Target: a maximum zone-centre phonon frequency without LO shift of 549.3 cm⁻¹ within 1.0 cm⁻¹ for PtO2 (CdI2 type). Variable: biaxial strain in the (0001) plane. Calculations: PET-MAD-S 1.6+D3(BJ), UPET 0.3.1. Restriction: the setting is limited to 0, +1.2, +2.4 and +3.6 %.

At 0 %, the first run gives 565.5 cm⁻¹. Since the first run already sat at an end of the range and came out too high, every remaining candidate lies on one side of it. Next: +1.2 %. Result: 557.7 cm⁻¹. The linear estimate is about +2.5 %, and the nearest setting available is +2.4 %. It gives 549.0 cm⁻¹. The target is 549.3 cm⁻¹, and this result is within the tolerance. Total: three runs.